### Finding the biaxial strain in the (0001) plane at which NaSbO3 (R-3) reaches a set density

For NaSbO3 (R-3), the biaxial strain in the (0001) plane is sought that brings the density to 4.74 g/cm³, within 0.01 g/cm³, using PET-OMat-S calculations in UPET 0.3.1. The accessible settings are limited to -1, -0.5, 0, +0.5 and +1 %.

The search starts at 0 %, which gives 4.71 g/cm³.
So far the result is too low. Because stretching a crystal usually lowers its density, the search moves to -0.5 %. The result there is 4.74 g/cm³.
The value falls within the tolerance, and no further runs are needed.